**Which pressure gives CuPt (R-3m) the wanted lattice parameter a**

Calculations with MEAM in LAMMPS serve to determine the pressure at which CuPt (R-3m) reaches a lattice parameter a of 2.6684 Å, within 0.0008 Å. Calculations can be carried out only at the following settings: 0, 1.5, 3 and 6 GPa.

At 3 GPa, the first run gives 2.6609 Å. It is known that pressure usually shortens the lattice parameters. With the current value too low, the search moves to 1.5 GPa, and the run returns 2.6648 Å. Drawing a straight line through the last two results points to about 0.1 GPa. At 0 GPa, the nearest setting available, the result is 2.6688 Å. That result lies within the tolerance, so the search stops here after three runs.